At which biaxial strain in the (0001) plane does the density of SiO2 (P3_121) reach 2.42 g/cm³, within 0.01 g/cm³? Calculations with PBE in GPAW 26.7.0 answer this. Runs are possible only at -0.75, 0, +0.75 and +1.5 %.

At +0.75 %, the first run gives 2.45 g/cm³. The value so far is too high. Since stretching a crystal usually lowers its density, the next run moves to +1.5 %, which gives 2.42 g/cm³. This falls within the tolerance, so the search for 2.42 g/cm³ ends with two runs.